At which share of As replaced by P does the density of Al3AgAs2Te2 (P-4m2) reach 4.72 g/cm³, within 0.02 g/cm³? We answer this with PBEsol calculations in the unnamed plane-wave code. We can only run the calculation at 0, 25, 50, 75 and 100 %. No other settings are available.

Our first calculation is at 25 %. It yields 4.59 g/cm³. Too low. With only one point, the direction is unclear. A run at 75 % gives 4.36 g/cm³.

The result moved further from the target. A run on the other side, at 0 %, gives 4.71 g/cm³. It is within the tolerance. So three runs were enough to reach the target.